The volume per atom of Ti5CoSb2 (I4/mcm) is to reach 16.10 Å³, within 0.06 Å³, by choice of the biaxial strain in the (100) plane. Runs use PET-OMAD-S in UPET 0.3.1. No settings other than -3, -1.5, 0, +1.5 and +3 % are available for runs.

First run at 0 %: 16.73 Å³.

The value so far is too high. Since stretching a crystal usually gives it more volume, the next run uses -3 %, which gives 16.13 Å³.

This is within the tolerance. The search is complete after two runs.